Which of 13 crystals that contain boron has a net spin moment per atom of 1.181 μB, within 0.050 μB? To answer this, the net spin moment per atom is calculated for one candidate at a time with PBE in VASP. The following table lists the density of states near the Fermi level of each candidate, known from earlier calculations.

| candidate | DOS within 0.2 eV of the Fermi level (states/eV per atom) |
|---|---|
| FeCoB2 (Amm2) | 0.627 |
| TmAg2B2C (I4/mmm) | 1.349 |
| FeCoB (Ima2) | 0.683 |
| CoPdB (Fmmm) | 0.884 |
| MnCoB8 (P2/m) | 0.352 |
| CaCrB2O6 (R-3) | 0.457 |
| CoPd3B2 (Fmm2) | 0.618 |
| Fe2B (I4/mcm) | 0.758 |
| CrFeB2 (I4_1md) | 0.546 |
| Mn6AlBSb (P-6) | 0.986 |
| Nb2CrB2 (P4/mbm) | 0.358 |
| MnB (Pnma) | 0.490 |
| FeCo2NiB4 (Pm) | 0.314 |

Earlier results for crystals that contain boron show that those with a higher density of states near the Fermi level mostly have a larger net spin moment per atom, and this guides the choice. Calculation begins with MnB, which gives 0.930 μB. Because the last result is too low, FeCoB2 is chosen next for its higher density of states near the Fermi level, 0.627 states/eV per atom. It yields 0.197 μB. For FeCoB2, the result departs from the target instead of approaching it, so the density of states near the Fermi level alone does not decide the outcome. The search goes on. Since the result falls short of the target, the next candidate is Mn6AlBSb, with a higher density of states near the Fermi level of 0.986 states/eV per atom. Its result is 1.180 μB. That crystal meets the target of 1.181 μB, and the search stops here.